A search among crystals of three elements for a given band gap

Which of 9 crystals of three elements has a band gap of 3.14 eV, within 0.10 eV? To find out, we calculate the band gap of one candidate after another with PBEsol+D3 in GPAW. These calculations start from structures that had previously been relaxed with PBEsol. To guide the choice, the table below gives the known mean atomic mass of every candidate.

| candidate | structure | mean atomic mass (u) |
|---|---|---|
| CdCO3 | R-3c | 34 |
| Ga2CdTe4 | I-4 | 109 |
| SrSi6N8 | Imm2 | 25 |
| Ba3SrSi8 | Cmmm | 60 |
| SrMg2Pb | P4/mmm | 86 |
| SiGeO4 | Cmmm | 27 |
| Ge2SnO6 | C2 | 40 |
| In2SbAs | P-4m2 | 107 |
| CdSO4 | Pmn2_1 | 35 |

In earlier results for crystals of three elements, crystals with a higher mean atomic mass were mostly found to have a smaller band gap. This is taken into account when selecting the next candidate.

Starting with Ga2CdTe4, we obtain a band gap of 1.13 eV. To bring the value up, we go to a lower mean atomic mass. The candidate Ba3SrSi8, at 60 u, gives 0.00 eV. For Ba3SrSi8 the value moved the wrong way, which shows that the mean atomic mass is not the only factor. The search continues from here. To bring the value up, we go to a lower mean atomic mass. The candidate SrSi6N8, at 25 u, gives 3.13 eV. This is the crystal that was looked for, so the search ends here.